The question addressed here is at which biaxial strain in the (010) plane the strain normal to the plane of Cd3Te2Se (Imm2) reaches -1.22 %, within 0.10 %. It is answered by bond-order calculations in LAMMPS. Calculations can be carried out only at -1.5, -0.75, +0.75 and +1.5 %.

A first calculation at -0.75 % gives 0.72 %.

The current value is too high. It is known that a crystal that is stretched in a plane usually gets thinner across it. The search therefore moves to +1.5 %, which yields -1.25 %. The target is reached at +1.5 %, where the value is -1.25 %. In total, two runs were required.